The goal is the biaxial strain in the (110) plane that brings the mean nearest-neighbour distance of Si3Sn (P-4m2) to 2.4376 Å, with a tolerance of 0.0010 Å. The runs use SevenNet-0 in SevenNet. The search is limited to the settings -1, 0, +1 and +2 %.

Starting at 0 %, the calculation gives 2.4293 Å.

The value so far is too low. Since stretching a crystal usually moves its atoms apart, the search moves to +1 %, which gives 2.4375 Å. The target of 2.4376 Å is met within the tolerance, so no further run is needed.